The question is which biaxial strain in the (010) plane brings the volume per atom of GaIn3Sb2As2 (Cm) to 32.2 Å³, with a tolerance of 0.1 Å³. It is answered with PET-OMat-S calculations in UPET. Results can be obtained for -1.2, 0, +1.2 and +2.4 %, and for no setting in between or beyond.

At −1.2 %, the first calculation gives 30.9 Å³. The value so far is too low. Since stretching a crystal usually gives it more volume, the next setting is +1.2 %, which gives 31.9 Å³. A linear estimate based on the last two runs gives roughly +1.9 %. The next run uses +2.4 %, nearest to that, and yields 32.4 Å³. Between +1.2 % and +2.4 % no further setting is available, and the target of 32.2 Å³ falls between their results. Neither is close enough. +2.4 % comes nearest with 32.4 Å³. A linear estimate puts the target at roughly +1.9 %.